### Finding a crystal with a set effective electron mass among crystals that contain magnesium

There are 9 candidates, all crystals that contain magnesium. The goal is an effective electron mass of 0.41 mₑ, with a tolerance of 0.01 mₑ. Calculations use r2SCAN+D3(BJ) in VASP, one crystal at a time.

The table lists the minimum direct gap for each candidate. The values come from earlier calculations.

<table>
<tr><th>candidate</th><th>structure</th><th>minimum direct gap (eV)</th></tr>
<tr><td>MgCd2Cl6</td><td>P-31m</td><td>4.568</td></tr>
<tr><td>Li2MgZnF6</td><td>P4/mmm</td><td>6.313</td></tr>
<tr><td>MgCd5Se3S3</td><td>P3m1</td><td>1.417</td></tr>
<tr><td>MgGeO3</td><td>Pnma</td><td>3.991</td></tr>
<tr><td>RbMg2AsSe</td><td>I-4m2</td><td>1.127</td></tr>
<tr><td>Li2MgHgF6</td><td>P4/mmm</td><td>4.323</td></tr>
<tr><td>MgZrO3</td><td>P4mm</td><td>3.160</td></tr>
<tr><td>Mg3P2</td><td>P-3m1</td><td>2.654</td></tr>
<tr><td>MgO</td><td>rock salt</td><td>5.885</td></tr>
</table>

Earlier results for crystals that contain magnesium show a trend. Those with a larger minimum direct gap mostly have a larger effective electron mass. This guides the choice. Candidate one is MgCd5Se3S3. Result: 0.15 mₑ. The result is too low. Next is MgCd2Cl6, with a larger minimum direct gap (4.568 eV). It gives 0.41 mₑ. The result matches 0.41 mₑ. This crystal is the answer.